A target bulk modulus among crystals of four elements

Using SevenNet-l3i5+D3(BJ) in SevenNet, we calculate the bulk modulus of 9 crystals of four elements one by one until a value of 213 GPa, within 6 GPa, turns up.

Earlier calculations give the following values of volume per atom for the candidates:

```
candidate    structure  volume per atom (Å³)
LaAgSeO           P3m1                23.113
Ca4Hf3SnO12        P-1                12.659
HfZn2SnO6           R3                11.604
SiGeSn2O8         Cmmm                10.472
SiGe2Sn3N8          Pm                14.082
GaInSeS             Pm                25.677
Ba3Hf2SnO9       P-3m1                14.523
Li2MgSb2O7      I4/mmm                11.471
CsRbSnF6         P-3m1                18.595
```

The choice is guided by earlier results for crystals of four elements, where a larger volume per atom mostly went along with a lower bulk modulus.

Candidate one: CsRbSnF6. Result: 24 GPa.

That's too low, so next is a crystal with a smaller volume per atom: Li2MgSb2O7, at 11.471 Å³. It gives 111 GPa.

Because the result is too low, SiGeSn2O8 is calculated next. Its volume per atom of 10.472 Å³ is smaller, and it yields 216 GPa.

The value is within the tolerance, so the search ends with this crystal after three runs.